# Searching crystals of four elements for a set effective hole mass

Of 13 crystals of four elements, we looked for one with an effective hole mass of 1.254 mₑ to within 0.060 mₑ, calculating the effective hole mass with PBE in SIESTA 5.4.2 for one candidate at a time. The geometries used here came from an earlier relaxation with PBEsol.

Values of band gap for all candidates were already available from earlier calculations:

```
candidate,band gap (eV)
B3PC6N2 (P1),1.79
Al3In2As4P (Imm2),1.25
LaScBe2O5 (Cc),4.36
HfTiPb2N4 (Pmc2_1),1.94
YAl4Ga3N8 (Pm),2.42
BaZr2PbO6 (Pmm2),3.31
Sc2GaBN4 (Pm),1.85
LaAl2BiO6 (R32),2.68
ZrHfPb2O6 (I4/m),2.15
AlGaIn2As4 (Pmm2),0.45
Al2Ga4As3P3 (Pm),1.35
AlGa2BN4 (P-42m),3.02
La2ScGaO6 (P4/mmm),2.92
```

The choice was guided by earlier results for crystals of four elements: a larger band gap mostly went with a larger effective hole mass. The first candidate was B3PC6N2, with an effective hole mass of 0.379 mₑ. The value fell short of the target, so we moved to a larger band gap and took AlGa2BN4 (3.02 eV), which gave 0.628 mₑ. Since the result was too low, we chose LaScBe2O5, with a larger band gap of 4.36 eV. It gave 1.242 mₑ. This was the crystal being looked for, and the search ended there.